Which biaxial strain in the (0001) plane gives W3MoS8 (R3m) a band gap of 1.417 eV, allowing 0.005 eV? The answer comes from calculations with GLLB-SC, run in GPAW. Before these calculations, all structures were relaxed with a different method, PBE+D3(BJ). Runs can only be done at -2.25, -1.5, -0.75 and 0 %. Nothing in between is available.

A first run at 0 % gives a value of 1.327 eV. Run 1 was at an end of the available range. The value was too low. The search continues on the one remaining side. Setting −0.75 % gives 1.353 eV. A straight line through the two latest runs crosses the target at about −2.60 %. The run at −2.25 %, nearest to this, gives 1.417 eV. That is close enough to the target of 1.417 eV, so the search stops here after three runs.